The task is to find the biaxial strain in the (0001) plane that brings the in-plane stress of Mg3TeSe2 (P3m1) to 0.472 GPa, within 0.100 GPa, using PBEsol in GPAW. Our options for the calculation are -1.5, -0.75, +0.75 and +1.5 %. Any answer has to be one of these.

Starting with -0.75 %, the result is -0.509 GPa.

Here is the reasoning. The value is too low, and more stretching needs more tensile stress. Following that, we pick +1.5 % and get 0.942 GPa.

A straight line through the last two runs hits the target at about +0.77 %. The nearest available setting is +0.75 %, and there we get 0.484 GPa.

That is within the tolerance, so we stop.